**Finding the pressure that gives La2ScGaO6 (P4/mmm) a target mean nearest-neighbour distance**

This page tracks a search for the pressure that brings the mean nearest-neighbour distance of La2ScGaO6 (P4/mmm) to 2.0427 Å within 0.0050 Å, with each run done in Quantum ESPRESSO 7.5 at the LDA level. Runs are only possible at the following settings: 0, 5, 10 and 20 GPa.

At 0 GPa, the first calculation yields 2.0886 Å. Our current value is too high. Physics points the way here: pressure usually brings the atoms closer together. Following that, we moved to 5 GPa and obtained 2.0728 Å.

A linear estimate based on the last two runs suggests about 14.5 GPa, so the next run is at 10 GPa, which comes out at 2.0586 Å. The linear estimate from the last two runs is about 15.6 GPa. The closest setting we can use is 20 GPa, which yields 2.0336 Å. We have to stop here without a match. The settings 10 GPa and 20 GPa sit next to each other, and their results bracket the target of 2.0427 Å, but both miss it by more than the tolerance allows. The better one is 20 GPa, at 2.0336 Å, and a straight line between them crosses the target near 16.4 GPa.